We look for the pressure at which HfN (rock salt) has a lattice parameter a of 4.525 Å, within 0.001 Å. The runs use PET-OMat-S in UPET. We can only run the calculations at 0, 1.5, 3 and 4.5 GPa.

First run: 0 GPa, giving 4.534 Å.

The current value is too high, and pressure usually shortens the lattice parameters. We therefore try 3 GPa and get 4.516 Å.

A straight line through the last two runs reaches the target near 1.5 GPa. The closest available setting is 1.5 GPa, which gives 4.525 Å.

This is within the tolerance, so the search ends.